Finding the strain along [010] under uniaxial stress that gives AlGaO3 (C2/m) a chosen band gap

For AlGaO3 (C2/m), we want the strain along [010] under uniaxial stress that gives a band gap of 2.799 eV within 0.010 eV. Calculations with PBEsol in SIESTA settle this. Structure relaxation had been done separately, with PBE. The set of possible settings is limited to -3, -1.5, 0, +1.5 and +3 %.

Our first run is at 0 %. It yields 2.929 eV. This is too high, and one run does not tell us which way to go. A second run at −3 % gives 3.053 eV.

A straight line through the last two runs reaches the target at about +3.1 %. The nearest available setting is +3 %, which gives 2.806 eV. That is within the tolerance, which ends the search after three runs.